The question is which of 12 crystals of space group C2/m has a density of 5.9 g/cm³, within 0.1 g/cm³. We calculate the density for one candidate at a time, with r2SCAN+D3(BJ) in VASP. Each candidate is listed below with its mean atomic mass, which is known in advance.

```
candidate	mean atomic mass (u)
InSe	96.9
Sb2AsS2	76.5
TeI	127.2
In2TeSe	109.1
Ta2PdSe6	104.7
Bi6Te3Se4S2	134.4
Bi2Sb2Te3Se3	128.1
GaInS2	62.2
ZrHf2Te2Se4	113.3
Hf2VTe2S4	87.9
WMoTeSe3	107.4
Ga6Te7Se2	98.0
```

To guide the choice, we rely on a trend seen in earlier results for crystals of space group C2/m: where the mean atomic mass is higher, the density is mostly higher as well.

The first calculation, for Bi2Sb2Te3Se3, gives 6.9 g/cm³.

Since we are above the target, we move to a lower mean atomic mass. WMoTeSe3, at 107.4 u, gives 8.2 g/cm³.

WMoTeSe3 does not follow the rule of thumb: its result lies further from the target. This shows that the mean atomic mass is not all that matters. The search continues. We are above the target and go to a lower mean atomic mass: the calculation for Sb2AsS2, with a mean atomic mass of 76.5 u, yields 5.2 g/cm³.

Joining the two latest results by a straight line, we expect the target near a mean atomic mass of 83.7 u. We take Hf2VTe2S4, whose mean atomic mass of 87.9 u is nearest, and obtain 5.9 g/cm³.

Hence this crystal is the one we set out to find, and the search ends.